Among 11 crystals that contain niobium, we want one whose mean nearest-neighbour distance comes to 2.5946 Å, within 0.0200 Å. Calculations run one candidate at a time with SevenNet-0 in SevenNet.

We already have the mean atomic mass for all candidates, as listed below.

| candidate | structure | mean atomic mass (u) |
|---|---|---|
| Nb4BCO2 | P-3m1 | 53 |
| KNbO3 | C2/m | 36 |
| CaNb2Sn3O9 | P-3m1 | 48 |
| NbSiC2 | P3m1 | 36 |
| NbVZn6 | P4/mmm | 67 |
| NbNiSi | half-Heusler | 60 |
| Ba4Hf2TiNbO12 | I4/mmm | 62 |
| NbTeS | F-43m | 84 |
| NbMoSiC | Pmn2_1 | 57 |
| Ta2NbVN4 | Amm2 | 70 |
| HfNb2N3 | I4/mmm | 68 |

For crystals that contain niobium, earlier calculations suggest that the mean atomic mass and the mean nearest-neighbour distance tend to rise together: a higher mean atomic mass mostly means a larger mean nearest-neighbour distance. That guides which candidate to try.

We start with HfNb2N3, which gives a mean nearest-neighbour distance of 2.1786 Å.

Below the target. NbTeS has a higher mean atomic mass, 84 u, and gives 2.6005 Å.

With that, the crystal we were after is found, after two runs.